Which of the 12 films with (110) faces has a density of states near the Fermi level of 0.630 states/eV per atom? A result within 0.040 states/eV per atom is accepted, and the density of states near the Fermi level is obtained for each candidate separately from PBEsol calculations in CP2K 2026.2.

Earlier calculations provide the mean nearest-neighbour distance for every candidate, as given in the following table.

| candidate | crystal structure | film | mean nearest-neighbour distance (Å) |
|---|---|---|---|
| Re2W5(110) | C2/m | 12.9 Å | 2.64 |
| Al2NiCu(110) | P4/mmm | 6.1 Å | 2.47 |
| Ni2Ir7Ru5Si14(110) | – | 15 Å, Ni at the surface | 2.45 |
| Lu3Sc2Se5(110) | – | 10 Å, Sc at the surface | 2.68 |
| AlPt(110) | CsCl type | 4.3 Å | 2.62 |
| B7Sb2As5(110) | – | 12 Å, Sb at the surface | 2.07 |
| TiNbC2(110) | P4/mmm | 6.6 Å | 2.13 |
| TaVRu2(110) | P4/mmm | 4.1 Å | 2.52 |
| TiTaV3(110) | – | 8 Å, Ti at the surface | 2.49 |
| IrRuSi2(110) | – | 15 Å, Ru at the surface | 2.47 |
| MoC(110) | zinc blende | 8.2 Å | 1.97 |
| TiNbRu2(110) | Heusler | 4.4 Å | 2.54 |

For films with (110) faces, earlier results indicate that the density of states near the Fermi level is mostly higher where the mean nearest-neighbour distance is larger. This trend is used in choosing the next candidate.

For Al2NiCu(110), taken first, the density of states near the Fermi level comes out as 0.408 states/eV per atom. Since the result falls short of the target, the next candidate should have a larger mean nearest-neighbour distance. AlPt(110) is chosen (2.62 Å), and 0.608 states/eV per atom is obtained. Since the target of 0.630 states/eV per atom is met within the tolerance, this crystal is taken as the answer.